## Matching a required density of states near the Fermi level within a set of crystals of three elements

Among 9 crystals of three elements, a crystal with a density of states near the Fermi level of 0.32 states/eV per atom, within 0.02 states/eV per atom, was sought. Candidates were calculated one after another using revPBE+D3(BJ) in VASP. The geometries had been relaxed with a different method, PBE, prior to these calculations.

The candidates and their known mean atomic mass were as follows.

\begin{tabular}{lr}
\hline
candidate & mean atomic mass (u) \\
\hline
LuGaSn (Imma) & 121.1 \\
Li2CuGe (F-43m) & 37.5 \\
LiCdAg2 (Heusler) & 83.8 \\
In2SbP (R3m) & 95.6 \\
CaAl2Ge2 (P-3m1) & 47.9 \\
LuGaSb (Imma) & 122.2 \\
LuGaGe (Imma) & 105.8 \\
LuGaPb (Imma) & 150.6 \\
GaB2Sb3 (P3m1) & 76.1 \\
\hline
\end{tabular}

Earlier results for crystals of three elements showed that those with a higher mean atomic mass mostly had a higher density of states near the Fermi level. This guided the choice of candidates.

Li2CuGe was calculated first and gave 0.27 states/eV per atom.

Since the last result fell short of the target, CaAl2Ge2 was tried next, as its mean atomic mass of 47.9 u was higher. It gave 0.11 states/eV per atom.

CaAl2Ge2 went against the expected trend, moving the result away from the target. Since mean atomic mass did not account for this alone, the search continued. To bring the value up toward the target, LiCdAg2 was taken next for its higher mean atomic mass of 83.8 u. The result was 0.31 states/eV per atom.

This crystal was within the tolerance of the target, and the search ended after three runs.